Among 14 films that contain iridium, which one has a density of states near the Fermi level of 0.65 states/eV per atom, to within 0.02 states/eV per atom? Each candidate is calculated in turn with r2SCAN, using VASP. The table below lists the mean nearest-neighbour distance of every candidate, taken from earlier calculations.

```
candidate,crystal structure,film,mean nearest-neighbour distance (Å)
IrMo(001),Pmma,9.6 Å,2.691
IrW(001),Pmma,4.8 Å,2.661
PdIrGe2(010),Pmc2_1,6.2 Å,2.449
Al4CoIr2(0001),R-3m,19.9 Å,2.491
Ti2NiIrSi2(100),Pmn2_1,7.4 Å,2.370
PtIrGe2(100),Pmn2_1,3.7 Å,2.466
GaNiIrBi(010),Pmn2_1,10.5 Å,2.491
Ba2IrO4(001),I4/mmm,6.6 Å,2.247
ZrIr2MoSi2(100),Pmn2_1,3.8 Å,2.471
CuIr(11-20),R-3m,4.0 Å,2.511
PtIrSiGe(100),Pmn2_1,5.4 Å,2.389
NiIrSiGe(110),Pmm2,4.5 Å,2.380
TiIrSi2(001),P2_1/m,6.0 Å,2.392
IrSi2(111),fluorite,13.1 Å,2.428
```

Among films that contain iridium, a larger mean nearest-neighbour distance has mostly gone with a higher density of states near the Fermi level in earlier results. This helps us decide which candidate to try.

First, PdIrGe2(010) is calculated, giving a density of states near the Fermi level of 0.29 states/eV per atom. This is too low, so the next candidate should have a larger mean nearest-neighbour distance: IrW(001), with 2.661 Å. It gives 0.90 states/eV per atom. This is too high, so the next candidate should have a smaller mean nearest-neighbour distance: CuIr(11-20), with 2.511 Å. It gives 0.96 states/eV per atom. This result for CuIr(11-20) goes against the rule of thumb, moving away from the target. The mean nearest-neighbour distance is evidently not the only factor, so the search goes on. To bring the value down, we pick a crystal with a smaller mean nearest-neighbour distance: PtIrGe2(100), at 2.466 Å. This gives 0.65 states/eV per atom. This crystal meets the requirement, so no further candidates need to be checked.